Among 11 crystals of space group R32, we want one whose mean nearest-neighbour distance is 2.1199 Å, within 0.0040 Å. The mean nearest-neighbour distance comes from CHGNet 0.3.0 calculations in the chgnet package, one crystal at a time. Below is the mean atomic mass of each candidate. These values are already known.

```
candidate  mean atomic mass (u)
MgAl2SnO6                    29
TaInO3                       69
NbInO3                       51
GaInO3                       47
Nb3Ga2W3                    121
LaRu2BiO6                    65
VInO3                        43
LaTi2BiO6                    54
LaRu2SbO6                    56
LaAl2SbO6                    41
ScGaO3                       33
```

This rule holds for crystals of space group R32 in earlier results: if the mean atomic mass is higher, the mean nearest-neighbour distance is mostly larger too. It guides the search. For Nb3Ga2W3, the first candidate, the mean nearest-neighbour distance is 2.6227 Å. The result is too high, so we go to a lower mean atomic mass. The next candidate is NbInO3 (mean atomic mass 51 u). We get 2.1108 Å. A linear estimate from the last two results gives a mean atomic mass of about 52 u. Among the crystals left, LaTi2BiO6 is nearest, at 54 u. It gives 2.1015 Å. The result for LaTi2BiO6 moved away from the target. This goes against the rule of thumb. So the mean atomic mass is not all that counts. We continue the search. With the result too low, I turned to LaRu2SbO6, which has a higher mean atomic mass (56 u), and obtained 2.1038 Å. The result is too low. Next comes a crystal with a higher mean atomic mass. We take LaRu2BiO6 (65 u) and get 2.1223 Å. With 2.1223 Å, LaRu2BiO6 meets the target. In total we made five runs.